Runs with rSCAN in VASP are used to pin down the biaxial strain in the (111) plane at which the volume per atom of BaTiO3 (cubic perovskite) equals 13.1 Å³, to within 0.1 Å³. We can run at -1.2, 0, +1.2 and +2.4 % and at no other settings.

A first calculation at −1.2 % comes out at 12.6 Å³.

Because stretching a crystal usually gives it more volume, and the current value is too low, +1.2 % is the setting to try next. It gives 13.1 Å³. That meets the target: +1.2 %, with 13.1 Å³, after two runs in all.